### Search among crystals that contain germanium for a set formation energy

Task: find which of 11 crystals that contain germanium has a formation energy of -2.03 eV/atom, within 0.08 eV/atom. The formation energy is calculated for one candidate at a time, with MACE-MPA-0 in MACE 0.3.16.

The candidates and their volume per atom, as found in earlier calculations, are as follows.

| candidate | volume per atom (Å³) |
|---|---|
| Ni3RuSiGe (Pmn2_1) | 12.03 |
| SiGePb2O8 (Pm) | 11.66 |
| Si3Ge9Sn4 (P3m1) | 25.56 |
| Pt4GePb (P-6m2) | 17.25 |
| HfSi2Ge2Sn3O16 (Pmm2) | 10.65 |
| CoNi2IrGe4 (Pm) | 14.22 |
| SiGe3O8 (P2/m) | 9.29 |
| PdMoGe (P4/nmm) | 15.77 |
| NbNiSi2Ge2 (F222) | 14.58 |
| Si5Ge5Sn2 (P3m1) | 23.86 |
| SiGe2SnO8 (Immm) | 9.97 |

Earlier results for crystals that contain germanium show that a larger volume per atom mostly goes with a higher formation energy. This guides the choice. We start with Pt4GePb. Result: -0.07 eV/atom. Too high, so we look for a smaller volume per atom. SiGe2SnO8 has 9.97 Å³. It gives -1.98 eV/atom. The target was -2.03 eV/atom. This crystal meets it, so the search stops.